Here we search 16 crystals that contain silicon for a band gap of 1.3 eV, allowing 0.3 eV. The calculations use PBE0 in VASP and treat one candidate at a time. All structures had first been relaxed with PBEsol, and the calculations were then done on those structures.

For every candidate the mean atomic mass is known in advance, as listed below.

```
candidate      structure  mean atomic mass (u)
ScAlSi2O7             C2                 21.83
Si5Ge5Pb2             Pm                 76.50
LiAlSi      half-Heusler                 20.67
SiO2                Fddd                 20.03
Si3GeO8             Pmm2                 23.74
TiSiO4               I-4                 23.32
ZrSi4GeN8             Pm                 27.73
SiGe3               P3m1                 61.49
HfSi2GeO8          I-4m2                 36.27
Hf3Si3N8             P-6                 52.27
Si4GeC5              R3m                 24.50
TiSi3O8              R3m                 21.68
Hf3SiO8             Cmmm                 57.63
Hf2SiSnO8          I-4m2                 52.65
SiGe3Sn2N8            Pm                 42.53
ZrSi3O8             C2/m                 25.29
```

Earlier results for crystals that contain silicon show that those with a higher mean atomic mass mostly have a smaller band gap. We use this to guide the choice of candidates.

1. We begin with TiSiO4, which gives 6.6 eV.
2. The result is above the target. We therefore choose a candidate with a higher mean atomic mass, namely SiGe3 at 61.49 u, and obtain 1.4 eV.

Since this falls within the tolerance, this crystal is the answer, found after two runs.